## Finding a crystal with a set maximum zone-centre phonon frequency without LO shift among crystals that contain niobium

Using vdW-DF-cx in SIESTA, calculate the maximum zone-centre phonon frequency without LO shift of 12 crystals that contain niobium one by one until one comes to 771.91 cm⁻¹ within 20.00 cm⁻¹. Table of mean nearest-neighbour distances for the candidates, taken from earlier calculations:

```
candidate                   mean nearest-neighbour distance (Å)
NbC (rock salt)                                           2.233
NbN (rock salt)                                           2.200
TaNbC2 (R-3m)                                             2.224
NbVSi2 (Immm)                                             2.521
NbMo2 (Fmmm)                                              2.713
LiNbO3 (R-3)                                              1.943
NbBiO4 (Cmmm)                                             2.048
SrNbO3 (cubic perovskite)                                 2.182
LiNbCl6 (R-3)                                             2.394
CsNbSe3 (cubic perovskite)                                2.785
NaNbSe2 (P6_3/mmc)                                        2.709
NbAlO4 (P2_12_12)                                         1.925
```

For crystals that contain niobium, a larger mean nearest-neighbour distance has mostly gone with a lower maximum zone-centre phonon frequency without LO shift in earlier results. This guides the choice here.

1. Run 1: TaNbC2, with a maximum zone-centre phonon frequency without LO shift of 674.67 cm⁻¹.
2. That is below the target. Moved to a smaller mean nearest-neighbour distance with NbBiO4, at 2.048 Å. Result: 734.52 cm⁻¹.
3. A straight line through the last two results puts the target at a mean nearest-neighbour distance of about 1.938 Å. Nearest of those left is LiNbO3, at 1.943 Å, and it gives 766.84 cm⁻¹.

This is the crystal sought (target 771.91 cm⁻¹). Search stopped after three runs.